From 11 crystals of four elements, a crystal with a mean nearest-neighbour distance of 2.53 Å, within 0.02 Å, was sought. Each candidate was calculated individually with optB88-vdW in VASP 6.6.1. The table below lists the mean atomic mass, known in advance for each candidate.

```
candidate         mean atomic mass (u)
BaAlGeF (P4/nmm)                    64
Si3Ge2SnC2 (Pm)                     47
BeAu2SnS4 (I-4)                     81
InAuPd2Sn (P3m1)                   129
BeAg2SnS4 (I-4)                     59
Li2BeSnS4 (I-4)                     34
NiPtSiGe (Pm)                       89
MnFeCoSn (F-43m)                    72
ZrHfSO (P-6m2)                      79
GeSnSeS3 (Pm)                       61
InAuBrCl (Amm2)                    107
```

Earlier results for crystals of four elements had shown a tendency for those with a higher mean atomic mass to have a larger mean nearest-neighbour distance as well, and the search made use of this.

For MnFeCoSn, the first crystal calculated, the result was 2.58 Å.

As the last result was too high, the search moved to a lower mean atomic mass and took BaAlGeF (64 u), giving 2.64 Å.

The result of BaAlGeF did not follow the expected trend and moved away from the target. This indicated that the mean atomic mass did not account for everything, and the search proceeded. The next candidate, BeAg2SnS4, was chosen for its lower mean atomic mass of 59 u, because the previous value was too high. It gave 2.27 Å.

Since the value fell short of the target, the next candidate had a higher mean atomic mass. This was GeSnSeS3 (61 u), which gave 2.52 Å.

This crystal was therefore the one sought, and the search ended.